Share of Ga replaced by In needed for a target density of Al5Ga3Sb4As4 (Cm)

For Al5Ga3Sb4As4 (Cm), the density depends on the share of Ga replaced by In. Runs with SevenNet-l3i5+D3(BJ) in SevenNet find the share of Ga replaced by In that gives 4.54 g/cm³, within 0.01 g/cm³. The choice of setting is limited to 0, 33.3, 66.7 and 100 %.

Run 1 is at 66.7 %. It gives 4.61 g/cm³. This is too high. The direction is not yet known, so a second run is made at 0 %. It gives 4.47 g/cm³. A linear estimate from the last two runs gives about 33 %. The run is made at 33.3 %, the nearest setting. Result: 4.54 g/cm³. This lies within the tolerance. The search is complete after three runs.